**Finding the thickness of a film with (11-20) faces that gives AlGaSbP (P3m1) a chosen band gap**

At which thickness of a film with (11-20) faces does the band gap of AlGaSbP (P3m1) reach 0.7 eV, to within 0.1 eV? Calculations with PBEsol in SIESTA answer the question. The available runs cover 4.1, 8.2, 12.3 and 16.4 Å and nothing in between.

The search opens at 16.4 Å, where the result is 0.4 eV. The search began at one boundary of the settings, where the value proved too low. Moving to the only side left, it tries 8.2 Å and finds 1.2 eV. Since the target falls between the values at 8.2 Å and 16.4 Å, we try 12.3 Å, which sits between them, and get 0.7 eV. The value meets the target of 0.7 eV within the tolerance. The search is complete after three runs.

All of the runs discussed above are gathered here in the order they were performed.

| thickness (Å) | band gap (eV) |
|---|---|
| 16.4 | 0.4 |
| 8.2 | 1.2 |
| 12.3 | 0.7 |